Which pressure puts the volume per atom of ZnCd2SnO4 (Amm2) where we want it

The question is at which pressure the volume per atom of ZnCd2SnO4 (Amm2) reaches 13.585 Å³, within 0.050 Å³. I answered it with PBE+D3(BJ) calculations in VASP. You can't pick an arbitrary value here. Runs are possible only at 0, 2, 4, 6 and 8 GPa.

At 0 GPa the result is 13.869 Å³.

The value so far is too high. Since pressure lowers the volume per atom, the next setting to try is 2 GPa, and that gives 13.559 Å³.

That meets the target within the tolerance, and the search ends here.

Interpolated between the runs, the setting for exactly 13.585 Å³ is about 1.83 GPa.